**Dependence of the Young's modulus of Li3NbS4 (P-43m) on the share of S replaced by Te**

The aim is to find the share of S replaced by Te at which the Young's modulus of Li3NbS4 (P-43m) reaches 7.48 GPa, within 0.40 GPa. Calculations with PBEsol in VASP 6.6.1 are used to answer this. Calculations are available only at the settings 0, 25, 50, 75 and 100 %.

Starting at 25 %, the calculation produces 14.73 GPa. This is too high. A single run does not show which way the setting should move, so a second run is made at 0 %. It gives 16.26 GPa. Moving the setting this way made the result worse, so the next run is placed on the other side, at 50 %, where it gives 13.58 GPa. Since the previous step was in the right direction but too short, the search goes further, to 100 %, where the result is 7.56 GPa. This meets the target of 7.48 GPa within the tolerance, and the search concludes after four runs.